Screening crystals of space group I4/mmm by effective hole mass

Which of 16 crystals of space group I4/mmm has an effective hole mass of 1.51 mₑ, within 0.08 mₑ? Candidates are calculated one at a time with r2SCAN using VASP 6.6.1.

Earlier calculations give the band gap for every candidate. They are listed here.

| candidate | band gap (eV) |
|---|---|
| Pb4TeSe2S | 0.48 |
| Cs2BaSnBr2Cl4 | 3.61 |
| SrSe2 | 0.97 |
| NaAgO | 1.57 |
| Li2As2C | 0.96 |
| SiPb2O4 | 1.69 |
| Sr3Ti2O7 | 2.36 |
| SrCaSb | 0.35 |
| Ca4Bi2O | 1.20 |
| Sc2GaN3 | 0.85 |
| Sc2TeO2 | 0.37 |
| MgGe2SeS2 | 0.67 |
| Sr3Ga2O6 | 1.71 |
| Gd2TeO2 | 1.43 |
| CaO2 | 3.48 |
| SrCu2S2 | 1.35 |

Among crystals of space group I4/mmm, a larger band gap usually goes with a larger effective hole mass. The search uses this to pick the next candidate.

For NaAgO, the first candidate, the effective hole mass is 3.01 mₑ.

The result is above the target. The next candidate should have a smaller band gap. That is SrCaSb, at 0.35 eV, which gives 1.50 mₑ.

This crystal is the one that was searched for.